The target is a band gap of 5.61 eV for Mg2SiO4 (spinel), within 0.02 eV. To find the biaxial strain in the (001) plane that gives it, runs with r2SCAN in VASP were made. The crystal structures were relaxed with PBEsol before these calculations. For this search, the permitted settings are -1.6, -0.8, 0, +0.8 and +1.6 % and no others.

A first run at −1.6 % results in 6.05 eV. A value that is too high, from a first run at an extreme setting, leaves settings on one side only. Next in line was 0 %, which gave 5.87 eV.

A straight line through the last two runs reaches the target at about +2.31 %. The nearest available setting is +1.6 %, which gives 5.62 eV. This lies within the tolerance, and the search ends here.